Target strain normal to the plane for ZrGeO4 (I4_1/a): search over biaxial strain in the (001) plane

At which biaxial strain in the (001) plane does the strain normal to the plane of ZrGeO4 (I4_1/a) reach -0.57 %, within 0.10 %? Calculations with PBEsol in the unnamed plane-wave code answer this. Only the settings -1.5, -0.75, +0.75 and +1.5 % are available for runs.

The search starts at -1.5 % with a result of 1.33 %. So far the value is too high. Given that a crystal that is stretched in a plane usually gets thinner across it, +0.75 % is run next and produces -0.63 %. The target is met at +0.75 %, with -0.63 %. An exact value of -0.57 % would lie at about +0.681 %, by interpolation.